Tuning the biaxial strain in the (0001) plane to reach a chosen mean nearest-neighbour distance for ZrTiSe2S2 (P3m1)

Task: find the biaxial strain in the (0001) plane that gave ZrTiSe2S2 (P3m1) a mean nearest-neighbour distance of 2.508 Å, to within 0.001 Å. The calculations were done with PBE+D3(BJ) in the unnamed code. Calculations were limited to the settings -4.5, -3, -1.5 and 0 %.

The first run, at −1.5 %, gave 2.518 Å.

Given a value that was too high, and given that stretching a crystal usually moves its atoms apart, the search moved to −4.5 %. The calculation returned 2.499 Å.

According to a straight line through the two latest points, the target lay near −3.1 %. A run at −3 %, as close to this as possible, gave 2.507 Å.

This was within the tolerance of the target, and the search ended after three runs.